Finding the biaxial strain in the (0001) plane for a set Fermi velocity in AuPd (R-3m)

Here, PBEsol calculations in GPAW 26.7.0 locate the biaxial strain in the (0001) plane that gives AuPd (R-3m) a Fermi velocity of 5.14 ×10⁵ m/s to within 0.02 ×10⁵ m/s. Only the settings -1, -0.5, 0, +0.5 and +1 % are available for this search.

The search begins at 0 %, which yields 5.03 ×10⁵ m/s.
Too low so far. Since one run cannot show the direction, the search tries -0.5 % next, which gives 5.13 ×10⁵ m/s.
With this result inside the tolerance, the search concludes after two runs.